To find a crystal among 8 sheets that contain lead whose band gap equals 1.175 eV within 0.040 eV, we calculated the band gap candidate by candidate using LDA in the unnamed plane-wave code.

Earlier calculations provide the mean nearest-neighbour distance for each candidate, and these values are collected in the following table.

| candidate | mean nearest-neighbour distance (Å) |
|---|---|
| GePbS2 | 2.49 |
| PbI2 | 3.18 |
| PbIBr | 3.05 |
| Ge3PbS4 | 2.41 |
| PbBr2 | 2.99 |
| GePb3S4 | 2.56 |
| Pb4I7Br | 3.11 |
| PbS | 2.64 |

Earlier results for sheets that contain lead show that those with a larger mean nearest-neighbour distance mostly also have a larger band gap, and this trend guided the choice among the candidates.

We began with GePb3S4, for which the calculation yields 1.412 eV. The value exceeds the target, and we therefore selected Ge3PbS4, whose mean nearest-neighbour distance of 2.41 Å is smaller. Its calculation gives 1.189 eV. Ge3PbS4 meets the target with 1.189 eV, after two runs in total.